**A search among crystals that contain molybdenum for a prescribed longitudinal speed of sound**

Which of 12 crystals that contain molybdenum has a longitudinal speed of sound of 5.035 km/s, within 0.100 km/s? The candidates are calculated one by one with PET-MAD-S 1.6 in UPET 0.3.1. The following table lists the mean nearest-neighbour distance of the candidates, taken from earlier calculations.

| candidate | structure | mean nearest-neighbour distance (Å) |
|---|---|---|
| V4MoSi3 | I4/mcm | 2.4457 |
| Ti4MoC2N3 | R3m | 2.1194 |
| V3W2MoSi3 | I4mm | 2.6051 |
| Ta2Mo5 | I4/mmm | 2.7416 |
| ZrHfMo2N4 | P-6m2 | 2.2041 |
| TaMoC2 | C2/m | 2.1532 |
| TaMo3As4 | P-6m2 | 2.5681 |
| Hf3Mo3CN5 | P2/m | 2.1555 |
| MoO3 | ReO3 type | 1.8958 |
| ReWMoO9 | P3m1 | 1.8681 |
| CaMoO3 | cubic perovskite | 2.1262 |
| TaMoC2 | R3m | 2.0395 |

Earlier results for crystals that contain molybdenum show that those with a larger mean nearest-neighbour distance mostly have a lower longitudinal speed of sound. This guides the choice of candidates.

The first candidate is ZrHfMo2N4, whose longitudinal speed of sound comes out as 6.581 km/s.

With the value too high, TaMo3As4 is chosen next for its larger mean nearest-neighbour distance of 2.5681 Å. Its result is 5.870 km/s.

This is too high, so a crystal with a larger mean nearest-neighbour distance is taken next: Ta2Mo5, whose mean nearest-neighbour distance is 2.7416 Å. It gives 4.998 km/s.

Having reached the target after three runs, the search ends with this crystal.